The question addressed here is at which pressure the minimum direct gap of BN (P6_3/mmc) reaches 3.352 eV, within 0.010 eV, and it is answered by rev-vdW-DF2 calculations in Quantum ESPRESSO 7.5. Calculations are available only at 0, 1, 2 and 3 GPa, so the answer can be given only in terms of these settings.

The first setting tried is 0 GPa, which gives 3.561 eV. The opening run used a setting at the limit of the range, and its value turned out to be too high. This left only one side of the range open, so the search moved on to 2 GPa, where the value was 3.348 eV. This lies within the tolerance of the target, and the search therefore ends here. If one interpolates between the runs, exactly 3.352 eV is expected at about 1.96 GPa.